### Screening crystals of space group P3m1 by longitudinal speed of sound

The search is for a crystal among 13 crystals of space group P3m1 whose longitudinal speed of sound is 8.6 km/s, within 0.1 km/s. Candidates are calculated one at a time with PBEsol in the unnamed plane-wave code.

The mean nearest-neighbour distance of every candidate is known from previous calculations and is collected in the following table.

| candidate | mean nearest-neighbour distance (Å) |
|---|---|
| CuAgIrRu | 2.628 |
| Ti3Al2RuN2 | 2.229 |
| ZrHf2CN2 | 2.252 |
| Ge3Sn2C | 2.293 |
| ZrTiMo2N4 | 2.143 |
| MgZn5O6 | 1.970 |
| Al2CuAu | 2.598 |
| Ge11Pb | 2.485 |
| VMoSiC | 2.223 |
| Sr3ZrTiRuO9 | 2.118 |
| AlGa3PN3 | 1.980 |
| AlGa2In3As6 | 2.507 |
| AlCuAgIr | 2.563 |

The choice of candidates rests on earlier results for crystals of space group P3m1: in these, a larger mean nearest-neighbour distance usually comes with a lower longitudinal speed of sound.

For VMoSiC, the first candidate, the calculated longitudinal speed of sound is 7.7 km/s.

This is too low, so a crystal with a smaller mean nearest-neighbour distance comes next: ZrTiMo2N4, with a mean nearest-neighbour distance of 2.143 Å. It gives 8.6 km/s.

It is thus the crystal that was looked for.